We look for the biaxial strain in the (001) plane at which VO2 (rutile) has a density of 4.66 g/cm³, within 0.01 g/cm³. The runs use PBEsol in VASP. The set of settings for which results can be obtained is limited to 0, +0.8, +1.6 and +2.4 %.

The first run, at +2.4 %, gives 4.62 g/cm³. The last result is too low, and stretching a crystal usually lowers its density. Accordingly, +1.6 % is tried next. It yields 4.67 g/cm³.

This meets the target 4.66 g/cm³ within the tolerance. The search ends, having taken two runs. An exact value of 4.66 g/cm³ corresponds, by interpolation, to about +1.760 %.